### Tuning the density of Ga (Fmmm) by pressure

For Ga (Fmmm), the pressure that gives a density of 7.60 g/cm³, within 0.08 g/cm³, is sought with PBE+D3(BJ) calculations in the unnamed code. The search is limited to runs at 0, 0.9, 4.5, 9, 15 and 22.5 GPa.

The first run, at 0 GPa, gives 6.37 g/cm³. The current value is too low. As pressure raises the density, the search steps to 0.9 GPa and obtains 6.47 g/cm³. On a straight line through the last two points, the target lies at about 11.07 GPa. A run at the nearest setting, 9 GPa, gives 7.18 g/cm³. A linear estimate from the last two runs puts the target near 13.79 GPa. The closest setting, 15 GPa, yields 7.58 g/cm³. That meets the target: at 15 GPa, the result is 7.58 g/cm³, against 7.60 g/cm³, after four runs.